Searching films with (0001) faces for a given surface energy

Calculations with r2SCAN+rVV10 in the unnamed code are run on 10 films with (0001) faces in turn. The aim is a surface energy of 1.82 J/m². The tolerance is 0.06 J/m².

Earlier calculations provide the starting data. The table lists the mean nearest-neighbour distance for each candidate.

| candidate | crystal structure | film | mean nearest-neighbour distance (Å) |
|---|---|---|---|
| HfNi3(0001) | R-3m | 12.7 Å | 2.5201 |
| Co3Si(0001) | P6_3/mmc | 3.9 Å | 2.3469 |
| Cu3Ge(0001) | P6_3/mmc | 12.5 Å | 2.5508 |
| Al4CoIr2(0001) | R-3m | 19.9 Å | 2.4867 |
| LiNbO3(0001) | R-3 | 18.9 Å | 1.9210 |
| MgTiO3(0001) | R-3 | 9.2 Å | 1.8847 |
| ZrFe6Ge4(0001) | R-3m | 19.7 Å | 2.5261 |
| ScInO3(0001) | R-3 | 14.2 Å | 2.0596 |
| MgNiO3(0001) | R-3 | 18.0 Å | 1.8767 |
| Y2O3(0001) | R-3c | 7.6 Å | 2.1537 |

The choice of candidates is guided by earlier results for films with (0001) faces. In these, the surface energy is mostly higher when the mean nearest-neighbour distance is larger.

1. The first calculation is for MgNiO3(0001). The surface energy is 1.20 J/m².
2. The value is too low. Y2O3(0001) is calculated next, because its mean nearest-neighbour distance of 2.1537 Å is larger. The result is 1.73 J/m².
3. The result lies below the target. The search moves to a larger mean nearest-neighbour distance. The next candidate is Al4CoIr2(0001), with 2.4867 Å. It yields 1.84 J/m².

This crystal meets the tolerance. The search among candidates is complete.